## A target surface energy among films with (100) faces that contain molybdenum

Which of these 10 films with (100) faces that contain molybdenum has a surface energy of 2.28 J/m², within 0.03 J/m²? We find out by calculating one candidate after another with MACE-MPA-0 in MACE. Here is the mean nearest-neighbour distance of each candidate, known from earlier calculations:

\begin{tabular}{lrrr}
\hline
candidate & crystal structure & film & mean nearest-neighbour distance (Å) \\
\hline
TiMoC(100) & I-4m2 & 8.5 Å & 2.05 \\
TiMoN(100) & Imma & 4.1 Å & 2.00 \\
ReMo4(100) & C2/m & 19.1 Å & 2.66 \\
FeMoP(100) & Pnma & 11.8 Å & 2.30 \\
NbMo(100) & P2/m & 6.5 Å & 2.63 \\
Ni3Mo(100) & Pmmn & 6.4 Å & 2.52 \\
W2MoSi6(100) & C2/m & 7.8 Å & 2.56 \\
Sr2RuMoO6(100) & I4/m & 8.4 Å & 2.07 \\
Al3Ru4Mo(100) & I4/mmm & 10.6 Å & 2.58 \\
TaMoN2(100) & Imm2 & 7.2 Å & 2.11 \\
\hline
\end{tabular}

For films with (100) faces that contain molybdenum, earlier results point one way: a larger mean nearest-neighbour distance mostly comes with a higher surface energy. The choice of candidate follows this.

The first crystal calculated is Sr2RuMoO6(100). Result: 1.07 J/m². Since that is too low, we pick a crystal with a larger mean nearest-neighbour distance, namely ReMo4(100) at 2.66 Å. It gives 2.96 J/m². Join the last two results with a straight line and the target falls at a mean nearest-neighbour distance near 2.45 Å. We take Ni3Mo(100), with 2.52 Å, and get 2.28 J/m². That matches the target of 2.28 J/m², so this crystal is the one, found after three runs.